### Search over pressure for a target lattice parameter c of Cu2ZnSnSe4 (I-4)

At which pressure does the lattice parameter c of Cu2ZnSnSe4 (I-4) reach 11.5536 Å, within 0.0060 Å? MACE-MPA-0 calculations in MACE 0.3.16 answer this. Runs can be done only at 0, 0.5, 1 and 2 GPa.

The first run, at 0 GPa, gives 11.5842 Å. The current result is too high. Because pressure usually shortens the lattice parameters, the step goes to 0.5 GPa. It gives 11.5515 Å. The result is close enough to 11.5536 Å, and the search ends here.